Calculations in UPET 0.3.1 with PET-MAD-S 1.6+D3(BJ) are used here. They should find the shear strain between [100] and [001] at which WMo3Se2S6 (Pmm2) reaches a mean nearest-neighbour distance of 2.4180 Å, within 0.0005 Å. Each run must use one of the listed settings. These are 0, +1.2, +2.4 and +3.6 %.

Run one is at 0 %. It yields 2.4221 Å. The first run used the setting at one end of the range. Its result was too high. Only settings on one side remain, so +2.4 % comes next. It gives 2.4166 Å. Results at 0 % and +2.4 % bracket the target. We try +1.2 %, which lies between them, and get 2.4192 Å. So no available setting works. The neighbours +1.2 % and +2.4 % bracket 2.4180 Å, but both results fall outside the tolerance. +1.2 % is closest, with 2.4192 Å. A straight line through the two results meets the target at roughly +1.8 %.